The biaxial strain in the (0001) plane is sought at which the mean nearest-neighbour distance of Ti2Ta3WN6 (P3) comes to 2.0546 Å (tolerance 0.0020 Å). Method: LDA in SIESTA. The available settings are -1.2, 0, +1.2 and +2.4 %, and no others.

A first run at 0 % yields 2.0235 Å. So far the value is too low, and stretching a crystal usually moves its atoms apart. This points to +1.2 %, giving 2.0388 Å. A linear estimate puts the target at about +2.4 %, so +2.4 % is next and gives 2.0547 Å. This matches 2.0546 Å within the tolerance. The search ends after three runs.